The task is to find the pressure at which HfTiPb2O6 (P4/mmm) has a lattice parameter a of 4.070 Å, allowing a deviation of 0.003 Å. To do so, we perform calculations with MACE-MPA-0 in MACE 0.3.16. In the present case, a calculation can be run at 0, 2, 4 and 8 GPa only.

To begin with, we try 0 GPa, and the result is 4.085 Å. The current value is too high. From physics we expect the following: pressure usually shortens the lattice parameters. Following this, we continue with 2 GPa and obtain 4.070 Å. Since this value is close enough to the target of 4.070 Å, the search is complete. It took two runs.